For ScInW2O8 (P-3m1), the change in volume per atom is to be brought to -4.8 %, within 0.4 %, by choice of pressure. Each run is a calculation with PBEsol in the unnamed plane-wave code. The set of settings for which results can be obtained is limited to 2, 4, 6 and 8 GPa.

The search begins at 8 GPa, where the value is -13.3 %.

The first run lies at a limit of the range, and its result is too low. Only one direction is left. The run at 6 GPa gives -11.1 %.

A line through the last two points meets the target at about 0.3 GPa. The run at 2 GPa, the nearest setting, yields -4.9 %.

This meets the target -4.8 % within the tolerance. The search ends, having taken three runs.

The table below collects every run described so far, in the sequence in which they were performed.

```
pressure (GPa)  change in volume (%)
8                              -13.3
6                              -11.1
2                               -4.9
```